**A crystal with a set longitudinal speed of sound, sought among crystals that contain scandium**

Which of 14 crystals that contain scandium has a longitudinal speed of sound of 5.21 km/s, to within 0.10 km/s? To answer this, the longitudinal speed of sound is calculated for one candidate at a time, with MACE-MPA-0 in MACE 0.3.16.

The mean atomic mass of each candidate is known already. The values are these:

```
candidate    structure  mean atomic mass (u)
ScAlB2N4            P1                  18.7
Y2ScAlO6            Cm                  34.6
ScAl3In2N6        P3m1                  36.6
Lu2ScAlO6         C2/m                  51.8
ScPb2AsO6       P4/mmm                  63.0
ScSb5O12          R-3m                  47.0
ScIn3Cu4O8        C2/m                  48.2
YSc2N3            Cmcm                  36.8
LuSc2AlO6           R3                  38.8
ScCuSn2O6           R3                  44.2
KScHf2O6          Amm2                  53.7
ScGa3       Cu3Au type                  63.5
Sc3InB           Pm-3m                  52.1
MgSc4ZnO8        F-43m                  28.4
```

Since earlier results for crystals that contain scandium show the longitudinal speed of sound mostly to be lower when the mean atomic mass is higher, the candidates are chosen with this in mind.

First, KScHf2O6 is calculated, giving 5.87 km/s. Since the value exceeds the target, the next candidate should have a higher mean atomic mass. This is ScPb2AsO6, at 63.0 u, which yields 5.29 km/s. This crystal is therefore the one we were looking for, and no further candidates need checking.